### Matching a target density among crystals that contain sulfur

The aim was to find which of 11 crystals that contain sulfur had a density of 4.243 g/cm³, within 0.200 g/cm³. The density was calculated with LDA in CP2K 2026.2, one candidate at a time. The candidates and their known values of mean atomic mass were as follows.

```
candidate,structure,mean atomic mass (u)
MgZn3Se2S2,C2,55.31
Zn2Sn2SeS3,P3m1,67.92
In2GeTe3S,R3m,102.45
Ti4Te3Se3S2,P3m1,72.94
Pb4TeS3,Pm-3m,131.57
AlInS3,R3c,47.60
CaMg2S3,P-3m1,30.81
MgZnHgS3,P3m1,64.41
Mg5TeSeS3,Imm2,42.43
MgCdS2,P3m1,50.21
MgHg2Te2S,Imm2,118.79
```

In earlier results for crystals that contain sulfur, those with a higher mean atomic mass had mostly shown a higher density. The candidates were selected on this basis.

The search started with Mg5TeSeS3, for which the result was 2.818 g/cm³.

This was too low, so a crystal with a higher mean atomic mass came next: Zn2Sn2SeS3, with 67.92 u. It gave 4.499 g/cm³.

A linear estimate from the last two results placed the target near a mean atomic mass of 64.04 u. The closest remaining candidate was MgZnHgS3, at 64.41 u, which gave 4.894 g/cm³.

MgZnHgS3 did not follow the expected trend. Its result lay further from the target, showing that more than the mean atomic mass mattered, and the search continued from there. Since the value was above the target, the search moved to a lower mean atomic mass with MgCdS2, at 50.21 u, which gave 3.555 g/cm³.

From the last two results, a straight line gave a mean atomic mass of roughly 57.51 u for the target. MgZn3Se2S2, with 55.31 u, was nearest among those left and gave 4.348 g/cm³.

This was the crystal that had been looked for, and the search ended.